The question addressed here is what strain along [110] under uniaxial stress gives Ti2Ag (I4/mmm) a Fermi velocity of 3.518 ×10⁵ m/s, allowing a deviation of 0.020 ×10⁵ m/s. It is answered by calculations with PW91 in FLEUR. The geometries were taken from an earlier relaxation performed with LDA. Calculations are available only at -1.5, 0, +1.5 and +3 %.

Starting at −1.5 %, the calculation returns 3.214 ×10⁵ m/s. The value from the first run, taken at an end of the range, was too low. Since the search cannot go further in that direction, it proceeds to 0 %, where the value is 3.315 ×10⁵ m/s. From a linear estimate based on the last two runs, about +3.0 % is expected to give the target. The calculation is therefore run at +3 % and returns 3.519 ×10⁵ m/s. This result is close enough to the target, within the stated tolerance, and the search ends at this point.

The table below lists each run described above, in the sequence in which it was performed.

```
strain (%)  mean Fermi velocity (×10⁵ m/s)
−1.5                                 3.214
0                                    3.315
3                                    3.519
```